This search covers 8 crystals of three elements. The target is a band gap of 0.52 eV, within 0.10 eV, calculated with revPBE in GPAW 26.7.0 for one candidate at a time. Before these calculations, the structures were relaxed with PBE, which is not the method used here.

Known values of the mean atomic mass for the candidates are as follows.

```
candidate	mean atomic mass (u)
CoSbS (P2_13)	70.9
Ni4BiAs3 (Pmm2)	83.6
Co2SiGe (P2_1)	54.6
Sc4GeO8 (C2/m)	29.3
TiSi2O6 (C2)	22.2
Si2SnO6 (C2)	30.1
InAlN2 (I4_1/amd)	42.5
CaTiO3 (cubic perovskite)	27.2
```

The choice is guided by earlier results for crystals of three elements: in these, a higher mean atomic mass mostly accompanies a smaller band gap. Starting with Si2SnO6, the result is 3.40 eV. The value lies above the target. The next candidate has a higher mean atomic mass: Ni4BiAs3, at 83.6 u, which gives 0.00 eV. A straight line through the last two results puts the target at a mean atomic mass of about 75.4 u. Of the candidates left, CoSbS comes nearest (70.9 u), and it gives 0.57 eV. This lies within the tolerance of the target, and the crystal is the one looked for. The search ends after three runs.